This memo tracks a search on SrTiO3 (I4/m). The biaxial strain in the (001) plane is varied until the in-plane stress is -2.486 GPa within 0.200 GPa. All runs use PBEsol in Quantum ESPRESSO 7.5. Runs are possible at -2, -1, +1 and +2 % only.

We begin at +2 % and get 1.829 GPa. The last result was too high. The next step follows because more stretching needs more tensile stress. It is -1 %, which gives -1.180 GPa. A straight line through the last two runs reaches the target at about -2.3 %. The nearest available setting is -2 %. It gives -2.474 GPa. This is within the tolerance. The search ends after three runs.